# Search among crystals that contain lead for a chosen band gap

The question here is which of 17 crystals that contain lead has a band gap of 2.66 eV, within 0.10 eV. The band gap was calculated with HSE06 in VASP, for one candidate at a time. Before these calculations, the structures were relaxed with a different method, r2SCAN.

We list below the mean atomic mass of all candidates, which is known beforehand.

```
candidate          structure  mean atomic mass (u)
LaNbPb2O6             P4/mmm                 74.22
SnPb5TeSe5              P3m1                139.76
Zn3PbTe4               Pm-3m                114.22
SnPbTeSe              P4/nmm                133.12
PbTe               rock salt                167.40
Ti2SnPbO6               Amm2                 51.76
Cu2PbO2                 C2/c                 73.26
PbZrO3      cubic perovskite                 69.28
Hg3Pb3Te5S              Pmmm                157.79
Pb2TeO5                 C2/m                 77.75
ZrTi2Pb3O9                Pm                 63.50
BeSn2PbAs4               I-4                 94.17
SnPb2Se3               P-3m1                128.34
ZrHfPb2O6             P4/mmm                 78.01
CsLaPb2O6             P4/mmm                 78.22
SnPb2Te2S                 Cm                136.73
PbO2                    Pa-3                 79.73
```

Earlier results for crystals that contain lead show that those with a higher mean atomic mass mostly have a smaller band gap. We use this to guide the choice of candidates. We started with Hg3Pb3Te5S, which gives 0.00 eV. Since the result is too low, we moved to a lower mean atomic mass and calculated PbO2 (79.73 u), obtaining 0.00 eV. This is too low, so the next candidate should have a lower mean atomic mass. We chose Ti2SnPbO6, with a mean atomic mass of 51.76 u, which gives 2.63 eV. This crystal therefore meets the requirement, and no further candidates need to be calculated.